A search was made for the biaxial strain in the (110) plane at which the mean nearest-neighbour distance of BaMnAsP (I4/mmm) equals 2.679 Å to within 0.003 Å, using PBEsol as implemented in VASP. Only the settings -1.6, -0.8, 0, +0.8 and +1.6 % can be examined, as the runs are restricted to these values.

The value obtained at -0.8 %, the starting point, is 2.674 Å. Because stretching a crystal usually moves its atoms apart, a result that is too low points to the side of the range where +0.8 % lies, and the run at that setting gave 2.693 Å. Since the target falls between the values obtained at -0.8 % and +0.8 %, the setting 0 % is tried next, yielding 2.687 Å. Between -0.8 % and 0 %, two adjacent settings among those available, the result passes through the target of 2.679 Å without either one falling within the tolerance. Of these, -0.8 % is closer, at 2.674 Å, and linear interpolation suggests the target would be met at about -0.49 %.